Looking among 8 crystals of space group R3 for a band gap of 1.13 eV within 0.05 eV. Band gap is calculated for one candidate at a time, with PBEsol+D3 in SIESTA. The input structures are r2SCAN relaxed structures.

The candidates, with mean atomic mass as already known:

```json
[
  {"candidate": "Mg2Ge2N3Cl3", "mean atomic mass (u)": 34},
  {"candidate": "Hg2Ge2N3Cl3", "mean atomic mass (u)": 69},
  {"candidate": "Al2Ga3InN6", "mean atomic mass (u)": 38},
  {"candidate": "Al3InO6", "mean atomic mass (u)": 29},
  {"candidate": "Zn2Ge2N3Cl3", "mean atomic mass (u)": 42},
  {"candidate": "Ga2InN3", "mean atomic mass (u)": 49},
  {"candidate": "AlIn3O6", "mean atomic mass (u)": 47},
  {"candidate": "Cd2Ge2N3Cl3", "mean atomic mass (u)": 52}
]
```

In earlier results for crystals of space group R3, the band gap is mostly smaller when the mean atomic mass is higher. This is used to pick candidates.

Mg2Ge2N3Cl3 first: 1.67 eV. The result is too high, so Zn2Ge2N3Cl3 follows, its mean atomic mass higher at 42 u. Result 1.14 eV. This crystal meets the target of 1.13 eV within tolerance. Search ends.